**Tuning the lattice parameter c of AlGa3B2N6 (Cm) through the pressure**

For AlGa3B2N6 (Cm), the pressure is varied until the lattice parameter c reaches 6.959 Å within 0.004 Å. Each run is an r2SCAN calculation in VASP. No values are stored for settings other than 0, 2.5, 5 and 10 GPa.

First, at 0 GPa: 6.999 Å. So far the result is too high, and pressure usually shortens the lattice parameters. This points to 2.5 GPa as the next setting. It gives 6.979 Å.

The last two runs, joined by a straight line, point to about 5.0 GPa. The nearest setting available is 5 GPa, and it gives 6.960 Å. This is within the tolerance, so the search ends here.